Which of the 13 crystals of space group Fm-3m has a shear modulus of 42.1 GPa, within 3.0 GPa? To answer this, candidates were calculated one after another with PET-OMat-S in UPET. Prior calculations have established the mean nearest-neighbour distance of all the candidates, and we summarise them as follows.

```
candidate  mean nearest-neighbour distance (Å)
CoNi7                                     2.48
Ba2LaNbO6                                 2.28
Ba2MnMoO6                                 2.17
LaAl2FeO6                                 2.03
Fe3Pd                                     2.56
Cs2NaBiF6                                 2.50
Cu6PdPt                                   2.63
HfZn3                                     2.77
AlMo3                                     2.72
Al7Pt                                     2.81
Cd7Ag                                     3.14
Ta8Si7C                                   2.43
Sc6Cr2CN                                  2.42
```

Among crystals of space group Fm-3m, earlier results show that a larger mean nearest-neighbour distance generally goes with a lower shear modulus. This trend guided the choice of candidates.

The first candidate, HfZn3, gave a shear modulus of 20.4 GPa. The result lies below the target. The next candidate, Cs2NaBiF6, has a smaller mean nearest-neighbour distance (2.50 Å) and gave 15.6 GPa. The result for Cs2NaBiF6 moved away from the target, contrary to the rule of thumb, which indicates that the mean nearest-neighbour distance is not the only factor. The search was nevertheless continued. With the result below the target, the search moved to Ba2MnMoO6, whose mean nearest-neighbour distance is smaller at 2.17 Å, and obtained 60.3 GPa. A linear estimate based on the two latest results puts the target near a mean nearest-neighbour distance of 2.30 Å. The nearest remaining candidate is Ba2LaNbO6, with 2.28 Å, which yielded 43.6 GPa. This crystal thus satisfies the target of 42.1 GPa and concludes the search.